We search 10 crystals that contain oxygen for a density of 5.4 g/cm³, within 0.1 g/cm³, running SevenNet-0 in SevenNet 0.13.0 on a single candidate at each step.

The following table gives the mean atomic mass of the candidates, known before the search.

| candidate | structure | mean atomic mass (u) |
|---|---|---|
| Zr2TiSn3O9 | Amm2 | 48.7 |
| HfTiO4 | I4_1/a | 48.4 |
| La2ScAlO6 | Fm-3m | 44.6 |
| LiLaSn2O6 | I-42m | 47.9 |
| ZrHf3Pb4O12 | I4mm | 82.4 |
| Zn4SO3 | P-43m | 42.7 |
| CaAg2SiO4 | I-42m | 43.5 |
| KScTi2O6 | I-42m | 27.6 |
| CaMgO2 | R-3m | 24.1 |
| KCuSbO3 | Imm2 | 45.4 |

The search draws on earlier results for crystals that contain oxygen, which show that a higher mean atomic mass mostly comes with a higher density.

We start with Zn4SO3, which gives 5.0 g/cm³. The result lies below the target. We move to a higher mean atomic mass and take KCuSbO3 (45.4 u), which yields 5.4 g/cm³. That identifies the crystal in question, which ends the search after two runs.